# Screening crystals of space group I4/m for a target density of states near the Fermi level

This search covers 11 crystals of space group I4/m and targets a density of states near the Fermi level of 0.941 states/eV per atom within 0.030 states/eV per atom. The density of states near the Fermi level is calculated for each candidate in turn, with PBE in SIESTA 5.4.2. Earlier calculations provide the following mean nearest-neighbour distances for the candidates.

| candidate | mean nearest-neighbour distance (Å) |
|---|---|
| Sr2TiNbO6 | 2.1363 |
| Ca2TiMoO6 | 2.0776 |
| Ca2RuSnO6 | 2.1004 |
| Li4NbO4 | 1.9546 |
| Sr2TiMoO6 | 2.1455 |
| Sr2TiRuO6 | 2.1095 |
| Ba4Sr | 4.1521 |
| Ni4W | 2.5429 |
| CrAu4 | 2.9022 |
| RuSnPb2O6 | 2.1479 |
| Nb4N5 | 2.1206 |

Since earlier results for crystals of space group I4/m mostly pair a larger mean nearest-neighbour distance with a higher density of states near the Fermi level, we choose candidates accordingly.

The first result, for Sr2TiNbO6, is 0.219 states/eV per atom.

The value is too low, and Ba4Sr, having a larger mean nearest-neighbour distance of 4.1521 Å, is therefore examined. It gives 0.923 states/eV per atom.

That matches the target of 0.941 states/eV per atom, so this is the crystal sought.